Searching crystals that contain lead for a target mean nearest-neighbour distance

Here, 12 crystals that contain lead are candidates. One of them should have a mean nearest-neighbour distance of 2.969 Å, within 0.020 Å. The candidates are calculated one by one with rVV10, using Quantum ESPRESSO.

The mean atomic mass is already known for each candidate. It is listed below.

| candidate | mean atomic mass (u) |
|---|---|
| PbSe (I4/mmm) | 143.1 |
| SiPbBi2 (R3m) | 163.3 |
| GePbSe2 (Pmn2_1) | 109.4 |
| PbBr2 (R-3m) | 122.3 |
| SiPbSb2 (R3m) | 119.7 |
| LaPbPI2 (P-6m2) | 126.2 |
| PbO (P4/nmm) | 111.6 |
| PbBr2 (P6_3mc) | 122.3 |
| PbS2 (P4_2/nmc) | 90.4 |
| PbS (rock salt) | 119.6 |
| PbSe (rock salt) | 143.1 |
| Ge2Pb2Te3Se3 (Cm) | 117.9 |

The choice is guided by earlier results for crystals that contain lead. In these, a higher mean atomic mass mostly went with a larger mean nearest-neighbour distance. The first choice is PbS2, with a result of 2.608 Å. The result is too low. A higher mean atomic mass is therefore sought. PbS is chosen (119.6 u), and it gives 3.003 Å. The last two results are joined by a straight line. It meets the target near a mean atomic mass of 117.1 u. So Ge2Pb2Te3Se3 is taken, at 117.9 u, and gives 2.832 Å. The search ends without a match. From the results so far and the search rule, the wanted crystal should have a mean atomic mass between 117.9 u and 119.6 u. No untried candidate falls in this range. The closest result was obtained for PbS, at 3.003 Å.